Setting share of S replaced by Te to reach a chosen mean nearest-neighbour distance in WMoSeS3 (single layer)

The mean nearest-neighbour distance of WMoSeS3 (single layer) is to be brought to 2.6346 Å, within 0.0100 Å, by adjusting the share of S replaced by Te. All runs use rev-vdW-DF2 in VASP. Results can be obtained at 0, 33.3, 66.7 and 100 %. Intermediate or additional settings are not available.

At 66.7 %, the initial calculation yields 2.5345 Å. The value falls short of the target, and one run alone does not indicate the direction of change. A second run at 0 % yields 2.4274 Å. Since the previous step was in the wrong direction, the search turns to 100 %. The result is 2.6364 Å. This meets the target within the tolerance. The search concludes after three runs.